### Setting the mean nearest-neighbour distance of CaSi (Cmcm) by varying the pressure

Our question concerns CaSi (Cmcm): which pressure yields a mean nearest-neighbour distance of 2.67 Å within 0.01 Å? We proceed by running PET-MAD-S 1.6 calculations in UPET 0.3.1. Calculations are available only at 0, 2, 4, 6 and 8 GPa, so the answer has to be one of these settings.

We begin at 0 GPa and obtain 2.77 Å. Because pressure usually brings the atoms closer together and the current value is too high, the search moves to 4 GPa. The result there is 2.71 Å. A linear estimate based on the last two results gives about 6.7 GPa. The closest setting available is 6 GPa, and there the result is 2.69 Å. A straight line through the last two runs reaches the target at about 8.0 GPa. The nearest available setting is 8 GPa, which gives 2.67 Å. We have thus reached 2.67 Å within the tolerance, and the search finishes here.